Calculations with PBE, run in VASP 6.6.1, are used to locate the strain along [0001] under uniaxial stress at which the minimum direct gap of Ga2In3AsP4 (R3m) comes to 0.352 eV, with a tolerance of 0.008 eV. Calculations are available at -1.5, -0.75, 0, +0.75 and +1.5 % and at no other settings.

The first run, at 0 %, gives 0.297 eV. Because one result cannot indicate the direction, and this one lies below the target, a second point at +0.75 % is calculated. It comes out at 0.254 eV. According to a straight line through the two most recent results, the target lies at about −0.96 %. Since the nearest setting available is −0.75 %, the next run is made there and gives 0.337 eV. That step was in the right direction, though too short. Going on to −1.5 % gives 0.376 eV. For the target of 0.352 eV, the search ends without a match. The adjacent settings −1.5 % and −0.75 % fall on either side of it, neither within the tolerance. Closest is −0.75 %, at 0.337 eV, and a straight line between the two results meets the target near −1.04 %.

All runs described above are collected in the following table, in the order in which they were carried out.

| strain (%) | minimum direct gap (eV) |
|---|---|
| 0 | 0.297 |
| 0.75 | 0.254 |
| −0.75 | 0.337 |
| −1.5 | 0.376 |